At which strain along [0001] under uniaxial stress does the volume per atom of GeSn2Pb (P3m1) come to 32.534 Å³, within 0.020 Å³? Calculations with PBEsol, performed in GPAW, are used to answer this. Calculations are available only at the following settings: -3, -2, -1 and 0 %.

An initial run is made at -3 % and gives 32.420 Å³.

The value so far is too low. Since stretching a crystal usually gives it more volume, the next run uses -1 %, which gives 32.666 Å³.

Using a linear estimate from the last two runs, the target lies at about -2.1 %. The nearest available setting, -2 %, gives 32.533 Å³.

The result is close enough to the target, and the search stops after three runs.